This section determines, by PET-OMAD-S calculations in UPET, the biaxial strain in the (001) plane for which the in-plane stress of NbVCN (P4/mmm) is -19.3 GPa, within 2.0 GPa. The admissible settings for a run are limited to -2.4, -1.2, +1.2 and +2.4 %.

Starting at +2.4 %, the calculation gives 14.3 GPa. At this stage the result was too high. It is known that more stretching needs more tensile stress. Accordingly, the search moved to -1.2 %, where the calculated value was -9.2 GPa. The straight line through the two most recent points crosses the target at about -2.7 %. A run at -2.4 %, the nearest available setting, gives -20.5 GPa. This result lies within the tolerance, and the search ended.